### Pressure and the lattice parameter c of Bi2SO2 (Pnnm)

At which pressure does the lattice parameter c of Bi2SO2 (Pnnm) reach 3.77 Å, within 0.01 Å? This is answered by calculations with r2SCAN in the unnamed plane-wave code. The admissible settings are 0, 4, 8, 12 and 16 GPa, and no values between them are computed.

Starting at 0 GPa, the calculation gives 3.85 Å. The current value is too high, and pressure usually shortens the lattice parameters. Accordingly, 4 GPa is chosen next. It gives 3.80 Å. A straight line through the last two points puts the target near 6.4 GPa. We run at 8 GPa, the nearest available setting, and obtain 3.76 Å. This meets the target of 3.77 Å within the tolerance. The search is complete.